Finding the biaxial strain in the (001) plane at which HfCoNiSi2 (I-4m2) reaches a chosen mean nearest-neighbour distance

For HfCoNiSi2 (I-4m2), the question is what biaxial strain in the (001) plane gives a mean nearest-neighbour distance of 2.354 Å, within 0.001 Å. Runs at different settings were calculated in UPET with PET-MAD-S 1.6. No settings other than -2.4, -1.6, -0.8 and 0 % can be used in the calculations.

At 0 %, the first calculation gives 2.360 Å. At this stage the value is too high. Since stretching a crystal usually moves its atoms apart, the search moved to -0.8 %, and the calculation there gave 2.354 Å. This result is close enough to the target of 2.354 Å, and the search stops after two runs.